To find which of 9 crystals of space group P6_3mc has a Debye temperature of 154.3 K, within 10.0 K, we run MACE-MPA-0+D3(BJ) calculations in MACE 0.3.16 on one candidate at a time. Each candidate's volume per atom is known from earlier calculations and is shown below.

| candidate | volume per atom (Å³) |
|---|---|
| YGaCO | 13.400 |
| YInCO | 16.099 |
| YScCO | 15.269 |
| HgZnTe2 | 31.789 |
| YAlCO | 13.327 |
| NbInC2 | 15.402 |
| NbAlC2 | 13.101 |
| TiSiC2 | 11.545 |
| In3AsP2 | 26.764 |

Earlier results show a rule for crystals of space group P6_3mc: if the volume per atom is larger, the Debye temperature is mostly lower. The choice follows this rule.

First comes TiSiC2: 577.6 K.

The result is above the target, so we move to a larger volume per atom. The crystal HgZnTe2, at 31.789 Å³, gives 160.1 K.

This is the crystal we were looking for.